**The strain along [111] under uniaxial stress at which Al2Au (antifluorite) attains a prescribed mean nearest-neighbour distance**

The aim is to find the strain along [111] under uniaxial stress at which the mean nearest-neighbour distance of Al2Au (antifluorite) reaches 2.6012 Å within 0.0002 Å. Each run uses r2SCAN in VASP 6.6.1. Only the settings -1, -0.5, 0, +0.5 and +1 % are available for calculation.

At 0 %, the first run yields 2.6002 Å. The last result was too low. The relevant physical fact is that stretching a crystal usually moves its atoms apart. Accordingly, +0.5 % was chosen next. This run gave 2.6006 Å. Drawing a straight line through the last two runs gives about +1.25 %. At +1 %, the nearest available setting, the result is 2.6011 Å. This run at +1 % gives 2.6011 Å, which meets the target of 2.6012 Å. The search took three runs.